# Search among crystals that contain gallium for a target estimated Vickers hardness

The task is to find which of 11 crystals that contain gallium has an estimated Vickers hardness of 3.80 GPa, within 0.10 GPa. The estimated Vickers hardness is calculated for one candidate at a time, with MACE-MPA-0+D3(BJ) in MACE 0.3.16. Previous calculations provide the bulk modulus of all candidates. The table below lists them.

| candidate | bulk modulus (GPa) |
|---|---|
| GaSb (wurtzite) | 56 |
| GaInSb2 (P-4m2) | 49 |
| Al3Ga2InAs4P2 (P1) | 83 |
| AlGaInSb3 (P3m1) | 52 |
| AlGaIn2Sb3As (Pmm2) | 52 |
| GaAlSb2 (P3m1) | 58 |
| GaSb (zinc blende) | 54 |
| Ga6AsP5 (Cm) | 84 |
| Ga2BP3 (Imm2) | 90 |
| AlGa3In2As6 (C222) | 65 |
| Al2Ga3InAs6 (C222) | 73 |

Within crystals that contain gallium, the estimated Vickers hardness is mostly higher where the bulk modulus is higher. This rule from earlier results directs the search.

The first run is for GaSb (wurtzite). It gives 4.07 GPa.

This is above the target. The next crystal is AlGaInSb3, whose bulk modulus of 52 GPa is lower. It gives 3.32 GPa.

A linear estimate from the last two results gives a bulk modulus of about 55 GPa. The closest remaining candidate is GaSb (zinc blende), with 54 GPa. Its result is 3.85 GPa.

The tolerance is met. The search ends after three runs.